At which shear strain between [110] and [001] does the band gap of SrTiO3 (cubic perovskite) reach 3.394 eV, within 0.007 eV? This question is answered by calculations with RS-DDH in VASP. The geometries entering these calculations come from an earlier relaxation with r2SCAN. Only the settings 0, +1.12, +2.25 and +3.38 % can be used in the calculations.

The first run, at 0 %, gives 3.470 eV.
An initial value above the target, obtained at the limit of the range, left settings on only one side to try. Next was +1.12 %: 3.441 eV.
From the last two runs, a linear estimate gives about +2.9 %. The next run is made at +3.38 %, the setting closest to it, with the result 3.375 eV.
A linear estimate from the last two runs places the target near +2.7 %. We therefore run at +2.25 %, the closest setting available, and obtain 3.409 eV.
No available setting meets the tolerance. The target of 3.394 eV falls between the results for the neighbouring settings +2.25 % and +3.38 %, and the closest result is that of +2.25 %, namely 3.409 eV. Linear interpolation between the two places the target at about +2.7 %.